Which of 8 crystals of three elements has a band gap of 2.343 eV, within 0.070 eV? The band gap is calculated for one candidate at a time with PBE0 in PySCF 2.15.1. The structures used here had been relaxed beforehand with a different method, PBE. The mean atomic mass of each candidate is already known and is listed below.

| candidate | mean atomic mass (u) |
|---|---|
| Al2SbP (P-4m2) | 51.7 |
| AgBiS2 (R-3m) | 95.2 |
| InAlN2 (P-4m2) | 42.5 |
| GeSiC2 (P-4m2) | 31.2 |
| SiGe4C3 (P-43m) | 44.3 |
| ZnSiAs2 (I-42d) | 60.8 |
| CaCd2As2 (P-3m1) | 82.9 |
| GeCO4 (F-43m) | 24.8 |

In earlier results for crystals of three elements, those with a higher mean atomic mass mostly had a smaller band gap. This trend is used to decide which candidate to try next.

Starting with AgBiS2, the calculated band gap is 1.528 eV. The value is too low. We move to a lower mean atomic mass and take CaCd2As2 (82.9 u), which gives 1.453 eV. With CaCd2As2 the value moved away from the target, contrary to the rule of thumb. The mean atomic mass evidently does not decide everything, and the search goes on. Since the value is too low, the next crystal should have a lower mean atomic mass. The choice is ZnSiAs2, at 60.8 u, and it yields 2.300 eV. The deviation is within the tolerance. The crystal sought has therefore been found after three runs.